**Search of crystals that contain sulfur for a wanted transverse speed of sound**

The question was which of 11 crystals that contain sulfur has a transverse speed of sound of 2.604 km/s, within 0.050 km/s. The transverse speed of sound was calculated with Stillinger-Weber in LAMMPS, for one candidate at a time. The volume per atom of each candidate is known from earlier calculations and is listed below.

| candidate | structure | volume per atom (Å³) |
|---|---|---|
| CdS | P6_3mc | 24.83 |
| CdHg2Se2S | Imm2 | 26.97 |
| Cd7Se2S5 | R3m | 25.63 |
| Cd2Hg2Te3S | Pm | 31.35 |
| ZnCd2S3 | I-4m2 | 23.00 |
| Cd8Te4Se3S | P3m1 | 30.33 |
| Hg6TeSe3S2 | Pm | 27.91 |
| CdHg2Te2S | P3m1 | 30.57 |
| ZnCd4HgS6 | Cm | 23.99 |
| Cd3HgTe2S2 | Cm | 29.12 |
| Hg4Se3S | P-43m | 27.35 |

Among crystals that contain sulfur, earlier results indicate that the transverse speed of sound is mostly lower where the volume per atom is larger. This served as a guide in the search.

The first calculation was done for Cd2Hg2Te3S and gave a transverse speed of sound of 1.638 km/s.

To bring the result up, CdHg2Se2S was taken next, as its volume per atom of 26.97 Å³ is smaller. It gave 1.845 km/s.

Too low, so the search moved to a smaller volume per atom, choosing ZnCd2S3 at 23.00 Å³. It gave 2.753 km/s.

By a linear estimate through the last two results, the target lies at a volume per atom of about 23.65 Å³. Among the remaining candidates, ZnCd4HgS6 is closest, at 23.99 Å³, and gave 2.578 km/s.

This lies within the tolerance, and the search was stopped after four runs, with this crystal as the result.